### Reaching a chosen volume per atom in TaNbO5 (I4mm) by adjusting the pressure

For TaNbO5 (I4mm), the pressure giving a volume per atom of 18.56 Å³ within 0.05 Å³ is sought through PBEsol calculations in Quantum ESPRESSO 7.5. The accessible settings are limited to 0, 2, 4, 6 and 8 GPa.

Starting from 8 GPa, the result is 17.86 Å³. Because pressure lowers the volume per atom, a result that is too low points to 6 GPa as the next setting. This run gives 18.09 Å³. Linear estimation from the last two points suggests about 1.9 GPa, so 2 GPa is run next, yielding 18.56 Å³. This value is within the tolerance, and the search stops here after three runs.